**Search over biaxial strain in the (001) plane for a wanted volume per atom of Si5GeN8 (I-4)**

The aim of this search is to find the biaxial strain in the (001) plane at which the volume per atom of Si5GeN8 (I-4) reaches 10.05 Å³, within 0.01 Å³. Each setting is checked by a calculation with PBEsol in VASP 6.6.1. No runs can be made between the listed settings, which are 0, +1, +2 and +3 %.

The search begins at +1 %, where the calculation gives 9.97 Å³. The latest result is too low. The next setting is taken from the side indicated by the fact that stretching a crystal usually gives it more volume, so the search proceeds to +3 %, where the value is 10.14 Å³. A linear estimate based on the last two runs gives about +1.9 %, and the run at the nearest available setting, +2 %, results in 10.05 Å³. The value is close enough to the target, and the workflow ends the search at this point.

All of these runs are collected in the following table, in the sequence in which they were carried out.

```
strain (%),volume per atom (Å³)
1,9.97
3,10.14
2,10.05
```